### The transverse speed of sound of SiO2 (rutile) as a function of the pressure

The aim here is to find the pressure at which SiO2 (rutile) has a transverse speed of sound of 7.093 km/s, to within 0.005 km/s, using PBEsol in Quantum ESPRESSO 7.5. The calculations are limited to a fixed set of settings, namely 0, 4, 8 and 16 GPa.

The search begins at 0 GPa, with a result of 7.044 km/s. With the first run already at an end of the range and its value too low, there was just one direction left to go. Moving that way to 8 GPa gave 7.121 km/s.

A linear estimate from the last two results puts the target near 5.1 GPa. We therefore run at 4 GPa, the closest available setting, and obtain 7.090 km/s. The result falls within the tolerance, which completes the search in three runs.